The question addressed here is which share of Se replaced by S yields a lattice parameter a of 3.3575 Å for MoTeSe (single layer), within 0.0030 Å. It is answered by PBEsol calculations in VASP. Runs can be carried out at 0, 33.3, 66.7 and 100 % and at no other settings.

The first calculation, at 66.7 %, gives 3.3346 Å. As the value is too low and one run gives no indication of the direction to take, the calculation is repeated at 100 %, yielding 3.3137 Å.

The straight line through the two latest values crosses the target at roughly 30 %. Accordingly, 33.3 % is chosen as the nearest available setting, and 3.3567 Å is obtained. This is within the tolerance of the target, 3.3575 Å, and the search was ended after three runs.

The runs are summarized below in chronological order.

```
share replaced (%)   a (Å)
66.7                3.3346
100                 3.3137
33.3                3.3567
```